Out of 12 crystals of space group P3m1, one is sought whose volume per atom equals 15.145 Å³ within 0.600 Å³. The volume per atom is computed candidate by candidate with AM05 in VASP. For each candidate the mean atomic mass is known in advance, as listed below.

| candidate | mean atomic mass (u) |
|---|---|
| Cd3Se2S | 88 |
| MgGeSe2 | 64 |
| Ti3Ta2Nb3C4 | 69 |
| Al6CoRu3 | 52 |
| Hg3Se2S | 132 |
| AlNiCu | 50 |
| Zn3Se2S | 64 |
| Al6CoIr3 | 80 |
| ScAl4BN6 | 21 |
| ScAl2GaN4 | 28 |
| Al4Ni3Cu2Ru | 51 |
| SrAl2GaAs | 57 |

Earlier results for crystals of space group P3m1 show that a higher mean atomic mass mostly goes with a larger volume per atom. This trend guides the choice of candidates.

1. The first candidate is ScAl2GaN4. Its volume per atom comes out as 11.594 Å³.
2. Since the result is too low, a candidate with a higher mean atomic mass is chosen. AlNiCu has a mean atomic mass of 50 u and gives 12.041 Å³.
3. Too low a value calls for a higher mean atomic mass. The candidate MgGeSe2, with 64 u, is calculated next and gives 25.806 Å³.
4. A linear estimate from the last two results places the target near a mean atomic mass of 53 u. The closest remaining candidate is Al6CoRu3, at 52 u. Its result is 14.767 Å³.

This crystal meets the target of 15.145 Å³ within the tolerance. Four runs were needed in total.